Searching crystals that contain aluminium for a chosen minimum direct gap

Among 12 crystals that contain aluminium, one with a minimum direct gap of 2.07 eV within 0.08 eV is the goal. We compute the minimum direct gap candidate by candidate with rSCAN in GPAW 26.7.0.

Earlier calculations supply the mean nearest-neighbour distance for all candidates, and the table below lists them.

| candidate | structure | mean nearest-neighbour distance (Å) |
|---|---|---|
| Al2AsP | Cm | 2.392 |
| InAlN2 | P3m1 | 1.950 |
| YAl2GaN4 | P3m1 | 1.944 |
| Al3AsP2 | P3m1 | 2.382 |
| ScAlN2 | P3m1 | 1.937 |
| Ga3AlN4 | P-43m | 1.920 |
| BaZrAl2O6 | I-42m | 2.020 |
| SrAl2B2O7 | R32 | 1.546 |
| AlInAsP | Pmm2 | 2.454 |
| YAlN2 | P3m1 | 1.976 |
| LaAlH6 | R-3m | 1.807 |
| GaAlP2 | P3m1 | 2.369 |

The choice follows a trend from earlier results for crystals that contain aluminium: those with a larger mean nearest-neighbour distance mostly have a smaller minimum direct gap. A calculation for YAl2GaN4, the first candidate, yields 3.04 eV. Since the value is too high, the search moves to GaAlP2, whose mean nearest-neighbour distance is larger at 2.369 Å. Its result is 2.04 eV. With this result, the search has found the crystal it looks for.